The question here is at which biaxial strain in the (001) plane the density of WMo3N4 (C2/m) reaches 10.742 g/cm³, within 0.020 g/cm³. It is answered with PBE calculations in the unnamed code. For this question the available runs cover -0.75, 0, +0.75 and +1.5 % only.

The first run, at 0 %, gives 10.846 g/cm³. So far the result is too high. It is known that stretching a crystal usually lowers its density, so +1.5 % is the natural next step, and it gives 10.628 g/cm³.

A straight line through the last two runs reaches the target at about +0.72 %. The nearest available setting is +0.75 %, which gives 10.738 g/cm³. The value is close enough to the target of 10.742 g/cm³, which ends the search after three runs.

Below, the same runs are set out one per row, following the order in which they were made.

<table>
<tr><th>strain (%)</th><th>density (g/cm³)</th></tr>
<tr><td>0</td><td>10.846</td></tr>
<tr><td>1.5</td><td>10.628</td></tr>
<tr><td>0.75</td><td>10.738</td></tr>
</table>